Target for TeBr2 (rutile): band gap of 0.99 eV, tolerance 0.01 eV. The setting varied is pressure. Calculations use r2SCAN+D4 in VASP 6.6.1. Runs are possible only at 0, 1, 2 and 4 GPa.

Run 1: 0 GPa, result 1.01 eV. Too high on the first run, which already used an extreme setting. The search can only continue on the opposite side. 2 GPa gives 0.78 eV. 0 GPa and 2 GPa bracket the target. Run at 1 GPa gives 0.99 eV. This result is close enough to 0.99 eV, and the search ends.